I looked for a crystal among 13 films that contain molybdenum whose density of states near the Fermi level is 0.70 states/eV per atom to within 0.02 states/eV per atom, computing one at a time with LDA in GPAW.

Earlier calculations give the mean nearest-neighbour distance of each candidate:

```
candidate       crystal structure                     film  mean nearest-neighbour distance (Å)
NbMoAs2(100)                 Imm2                   10.0 Å                                 2.51
Nb2W2Mo(100)                 C2/m                    6.5 Å                                 2.59
MoSi2(001)                 I4/mmm                   15.6 Å                                 2.54
Mo3AsP2(10-10)                  –   8 Å, As at the surface                                 2.38
AgMo(110)                       –   9 Å, Ag at the surface                                 2.64
PtMo(001)                       –  10 Å, Pt at the surface                                 2.67
WMo2(010)                    Cmmm                   19.8 Å                                 2.66
Mo3P2C(10-10)                   –    8 Å, C at the surface                                 2.27
WMo(100)                     Cmmm                   10.9 Å                                 2.64
MoSiGe(100)                Pmn2_1                    5.0 Å                                 2.49
TiMoSi4(110)                 F222                    8.0 Å                                 2.46
WMoC2S2(010)                   Cm                    3.7 Å                                 1.87
AgPtMo2(001)                    –  10 Å, Ag at the surface                                 2.69
```

The choice uses a trend from earlier results for films that contain molybdenum: where the mean nearest-neighbour distance is larger, the density of states near the Fermi level is mostly higher too.

I started with AgMo(110). Its density of states near the Fermi level comes out as 0.60 states/eV per atom. Fell short. Next, AgPtMo2(001), whose mean nearest-neighbour distance is larger at 2.69 Å, gives 1.08 states/eV per atom. Above the target. A smaller mean nearest-neighbour distance is tried with WMo2(010) (2.66 Å), which gives 0.67 states/eV per atom. Too low. A larger mean nearest-neighbour distance should help, so the next candidate is PtMo(001), with a mean nearest-neighbour distance of 2.67 Å. It gives 0.94 states/eV per atom. Short answer: no hit. If the results so far and the search rule hold, the wanted crystal should have its mean nearest-neighbour distance between 2.66 Å and 2.67 Å, and the untried candidates all lie outside that range. Closest result: WMo2(010) with 0.67 states/eV per atom.